We look among 12 crystals of space group C2 for one whose effective electron mass is 0.963 mₑ, to within 0.040 mₑ. Each candidate is calculated separately with LDA in GPAW. Before these calculations, the structures had been relaxed with PBEsol.

For every candidate, the band gap is available from earlier calculations. They are listed below.

```
candidate	band gap (eV)
SiGeSn2Se4S4	1.464
Li2Ga2TeO3	1.781
Si3SnO8	3.417
TiGe2O6	4.056
Li2Ga2TeSe3	1.864
GeSnSe2S2	1.430
AlGa2In3P6	1.097
Si2CO6	6.171
GeC3O8	4.143
Li4ZrTiO6	2.925
TiGeO4	3.969
Si2GeSnO8	3.283
```

The choice is guided by earlier results for crystals of space group C2, in which a larger band gap mostly meant a larger effective electron mass.

The first crystal calculated is AlGa2In3P6. Result: 0.096 mₑ. Too low. So next a crystal with a larger band gap: Li4ZrTiO6, whose band gap is 2.925 eV. It gives 0.989 mₑ. This crystal meets the condition, and the search ends here.